Which of the crystals that contain arsenic has the wanted band gap

This entry searches 10 crystals that contain arsenic for one whose band gap is 1.339 eV to within 0.040 eV. Candidates are calculated one after another with PBEsol, using GPAW 26.7.0. Before these calculations, each structure was relaxed with LDA. The following table lists the candidates with the mean atomic mass of each, taken as known.

```
candidate   structure  mean atomic mass (u)
InPt2As        Pmn2_1                144.98
AlGaInAs3          Cm                 72.72
GaAlAs2            Cm                 61.64
GaInSbAs         P3m1                 95.31
Zn2AsBr          P3m1                 71.40
KGaCuAs2        P-4m2                 64.44
RbGaCuAs2       P-4m2                 73.72
AlGa6InAs8      I-42m                 72.47
K2SnBiAsS6         P3                 61.20
Ga3SbAsP         Imm2                 72.80
```

Earlier results for crystals that contain arsenic point to a tendency for the band gap to be smaller when the mean atomic mass is higher, and the search makes use of this.

1. First to be calculated is Zn2AsBr, which comes out at 0.000 eV.
2. Since the result lies below the target, the next candidate should have a lower mean atomic mass. The crystal GaAlAs2, with 61.64 u, gives 1.111 eV.
3. As the result is too low, the search moves to a lower mean atomic mass and takes K2SnBiAsS6 (61.20 u), which comes out at 1.363 eV.

The result lies within the allowed deviation from the target, and this crystal ends the search.